We vary the biaxial strain in the (100) plane for Si3Ge5 (Pmm2). The goal is a volume per atom of 21.205 Å³, within 0.050 Å³. The calculations use r2SCAN in VASP 6.6.1. The runs are limited to -1.5, -0.75, 0, +0.75 and +1.5 %.

We start at 0 %. The result is 21.675 Å³.
The result so far is too high. We know that stretching a crystal usually gives it more volume. So the next run uses -0.75 %. It gives 21.424 Å³.
The last two runs give a linear estimate of about -1.40 %. The nearest available setting is -1.5 %. There we get 21.176 Å³.
This value is close enough to the target. No further runs are needed.